The volume per atom of crystals that contain aluminium: locating a target value

Which of the 14 crystals that contain aluminium has a volume per atom of 10.17 Å³? A result within 0.50 Å³ is accepted, and the volume per atom is obtained for each candidate separately from PET-OMAD-S calculations in UPET. The following table gives the known mean atomic mass of every candidate.

| candidate | structure | mean atomic mass (u) |
|---|---|---|
| AlCu3 | Pm-3n | 54.4 |
| Al2Ga2InAs5 | Cm | 68.3 |
| ScAl2Ga3N6 | Cm | 32.7 |
| AlCuSe2 | P6_3/mmc | 62.1 |
| Sc2AlN3 | Immm | 26.5 |
| Ti2TaNbAl4 | I4/mmm | 59.7 |
| Al2SbAs | P-3m1 | 62.7 |
| AlIn4BN6 | P3m1 | 48.4 |
| Al4Bi2O9 | Pbam | 44.7 |
| Al2InN3 | I-4m2 | 35.1 |
| Mg2AlB6 | P6/mmm | 15.6 |
| AlAgO2 | P6_3/mmc | 41.7 |
| Li2AlGaTe4 | I-4 | 77.6 |
| AlCu2Ag | R3m | 65.5 |

The selection is guided by earlier results for crystals that contain aluminium, in which a higher mean atomic mass mostly accompanies a larger volume per atom.

A first calculation is made for AlCu2Ag, giving 13.43 Å³.

This is too high, so a crystal with a lower mean atomic mass is taken next: Ti2TaNbAl4, whose mean atomic mass is 59.7 u. It gives 16.09 Å³.

The outcome for Ti2TaNbAl4 moves away from the target, so the mean atomic mass is seen to be an imperfect guide. The search is continued with the remaining candidates. A value above the target calls for a crystal with a lower mean atomic mass. The choice falls on AlAgO2 (41.7 u), which yields 10.97 Å³.

From a linear estimate based on the last two results, the target should be met at a mean atomic mass near 38.9 u. The closest candidate left is Al2InN3, with 35.1 u, for which 11.99 Å³ is obtained.

The result for Al2InN3 has moved away from the target, contrary to the rule of thumb, so the mean atomic mass is evidently not all that matters. The search is nevertheless continued. Since the result exceeds the target, the next candidate should have a lower mean atomic mass. ScAl2Ga3N6 is chosen (32.7 u), and 11.51 Å³ is obtained.

As the result is too high, Sc2AlN3 is taken next, its mean atomic mass of 26.5 u being lower. The calculation gives 10.27 Å³.

The value of 10.27 Å³ for Sc2AlN3 is close enough to the target, so no further candidates are calculated.